The aim here is to find the biaxial strain in the (0001) plane at which the minimum direct gap of TiCd2SnO6 (R3) comes to 2.354 eV, within 0.010 eV. Each step is a PBEsol calculation run in Quantum ESPRESSO. Since calculations could be done at -1.6, -0.8, 0, +0.8 and +1.6 % only, the question must be answered among these values.

Starting at +0.8 %, we find 2.269 eV.

We are below the target, but one result is not enough to fix the direction. A run at +1.6 % gives 2.201 eV.

Drawing a straight line through the last two results, we expect the target near −0.20 %. We therefore run at 0 %, the closest available setting, and obtain 2.328 eV.

That was in the right direction but fell short, so the next run is at −0.8 %, further along, which gives 2.379 eV.

No available setting meets the tolerance. The neighbouring settings −0.8 % and 0 % bracket 2.354 eV, yet both miss it. −0.8 % comes closest, with 2.379 eV, and linear interpolation puts the target at roughly −0.41 %.